### Finding a target maximum zone-centre phonon frequency without LO shift among crystals of space group Cmc2_1

The search covers 14 crystals of space group Cmc2_1. Target: a maximum zone-centre phonon frequency without LO shift of 243 cm⁻¹, within 10 cm⁻¹. Each run is one PET-OMat-S calculation in UPET 0.3.1 for one candidate.

From earlier calculations, the bulk modulus of each candidate is known:

```json
[
  {"candidate": "PdPt2Te3", "bulk modulus (GPa)": 95.0},
  {"candidate": "TaNbN2", "bulk modulus (GPa)": 332.3},
  {"candidate": "CrMo2N3", "bulk modulus (GPa)": 290.7},
  {"candidate": "Al3As2P", "bulk modulus (GPa)": 71.4},
  {"candidate": "Sr2ZnAsP", "bulk modulus (GPa)": 43.7},
  {"candidate": "MgCd2Se2S", "bulk modulus (GPa)": 47.2},
  {"candidate": "ZrTi3Si4", "bulk modulus (GPa)": 142.2},
  {"candidate": "Ba2PbP2", "bulk modulus (GPa)": 30.8},
  {"candidate": "Li2La2Si2Pb", "bulk modulus (GPa)": 53.7},
  {"candidate": "Cu2GeSe2S", "bulk modulus (GPa)": 63.1},
  {"candidate": "Li2La2Si2Sn", "bulk modulus (GPa)": 55.3},
  {"candidate": "Ag2SiTe3", "bulk modulus (GPa)": 37.8},
  {"candidate": "Zr2TaCo2Si3", "bulk modulus (GPa)": 171.9},
  {"candidate": "Ag2GeTe3", "bulk modulus (GPa)": 39.0}
]
```

For crystals of space group Cmc2_1, a higher bulk modulus mostly means a higher maximum zone-centre phonon frequency without LO shift. We use this to choose the next candidate.

1. We calculate Cu2GeSe2S first. It gives 299 cm⁻¹.
2. Too high. We move to a lower bulk modulus and pick Ba2PbP2, whose bulk modulus is 30.8 GPa. This gives 249 cm⁻¹.

The result is within the tolerance of the target. We have found the crystal.